At which biaxial strain in the (010) plane does the strain normal to the plane of MgGeO3 (Cmcm) reach 0.486 %, within 0.070 %? This section answers the question with rMS-RPBEl calculations in VASP 6.6.1. You may choose only among -2, -1, +1 and +2 %, since no other settings can be run.

We start at −1 %. This gives 0.330 %. We know that a crystal that is stretched in a plane usually gets thinner across it. With the current value too low, this points to −2 % as the next setting, which gives 0.666 %. Since −2 % and −1 % are neighbours and their results bracket 0.486 % without either being close enough, no setting satisfies the tolerance. We report −1 % as the closest, with 0.330 %, and note that linear interpolation gives about −1.5 % for the target.